**Finding the strain along [0001] under uniaxial stress that gives HfTi2Nb2N5 (R3m) the wanted transverse strain**

We seek the strain along [0001] under uniaxial stress at which HfTi2Nb2N5 (R3m) attains a transverse strain of -0.575 % to within 0.060 %, determining it through PBE calculations in VASP. Only the settings -2, -1, +1 and +2 % are accessible to the calculations, which restricts the comparison to these points.

The first run, at +1 %, gives -0.297 %.

The result so far was too high, and since a crystal that is stretched in one direction usually shrinks across it, the next run used +2 %, which gave -0.583 %.

Since this meets the target of -0.575 % within the tolerance, the search ended here, having required two runs in all.

Exactly -0.575 % would, by interpolation between the runs, be attained near +1.97 %.